Screening of crystals of two elements by density

The question addressed was which of 14 crystals of two elements would have a density of 3.037 g/cm³ with a tolerance of 0.400 g/cm³. Calculations with PBE in the unnamed plane-wave code were performed on one candidate at a time.

The following table gives the mean atomic mass of each candidate, which was known before the search began.

| candidate | mean atomic mass (u) |
|---|---|
| RbGe2 (I4_1/amd) | 76.9 |
| Mg5Se2 (C2/c) | 39.9 |
| NiCu3 (P3m1) | 62.3 |
| GaSb3 (Im-3m) | 108.8 |
| IrMo2 (cubic Laves) | 128.0 |
| SnS2 (rutile) | 60.9 |
| TlBr (rock salt) | 142.1 |
| LiO (NiAs type) | 11.5 |
| PdB3 (Fd-3m) | 34.7 |
| Sn2As3 (P4/mbm) | 92.4 |
| Hf3Te (I4/mmm) | 165.8 |
| Si5As3 (P-31m) | 45.6 |
| KAl (R-3m) | 33.0 |
| PTe2 (P6/mmm) | 95.4 |

In earlier results for crystals of two elements, crystals whose mean atomic mass was higher mostly also had a higher density. Candidates were chosen with this in mind.

The first candidate was NiCu3, whose density came out as 6.568 g/cm³. As the value exceeded the target, the next candidate was KAl, whose mean atomic mass was lower at 33.0 u. The result was 1.747 g/cm³. A straight line through the last two results put the target at a mean atomic mass of about 40.8 u. Of the candidates left, Mg5Se2 came nearest, at 39.9 u, and it gave 2.969 g/cm³. The crystal that met the target was Mg5Se2, with 2.969 g/cm³, found after three runs.